Among 9 crystals that contain aluminium, we look for one whose minimum direct gap comes to 3.230 eV, allowing 0.100 eV either way. We calculate the minimum direct gap with PBEsol in CP2K, one crystal at a time. Here are the candidates together with their volumes per atom, taken from earlier calculations.

\begin{tabular}{lr}
\hline
candidate & volume per atom (Å³) \\
\hline
AlBAsN (R3m) & 12.58 \\
AlAgO2 (P3m1) & 10.72 \\
AlGa3O6 (R3) & 9.57 \\
Al4GaInN6 (Cm) & 11.52 \\
BaHfAl2O6 (P4/mmm) & 10.52 \\
Al5BP6 (P3m1) & 19.28 \\
YAlO3 (cubic perovskite) & 10.05 \\
Al6SbAs3P2 (P3m1) & 23.56 \\
AlInO3 (C2/m) & 11.08 \\
\hline
\end{tabular}

Let us use what is already known about crystals that contain aluminium. For these crystals, earlier results show that a larger volume per atom mostly comes with a smaller minimum direct gap, and this helps us decide which candidate to try.

To begin, we calculate AlAgO2 and obtain a minimum direct gap of 1.846 eV.

Too low. So the next pick has a smaller volume per atom. AlGa3O6, with 9.57 Å³, gives 3.198 eV.

This matches the target of 3.230 eV, so this crystal is the one we were looking for. The search took two runs.